On the choice of strain along [11-20] under uniaxial stress for a specified density in WSe2 (P6_3/mmc)

The question is at which strain along [11-20] under uniaxial stress the density of WSe2 (P6_3/mmc) reaches 9.960 g/cm³, within 0.010 g/cm³. It is answered by calculations with GFN1-xTB in tblite. At settings other than 0, +1, +2 and +3 %, no runs could be done.

The search begins at 0 %, where the result is 10.035 g/cm³. The current result is too high, and stretching a crystal usually lowers its density. This fixes the side on which the next setting is chosen. At +2 % the calculation gives 9.891 g/cm³. A straight line through the last two runs reaches the target at about +1.0 %. The nearest available setting is +1 %, which gives 9.963 g/cm³. With this value the tolerance is met, and the search is complete.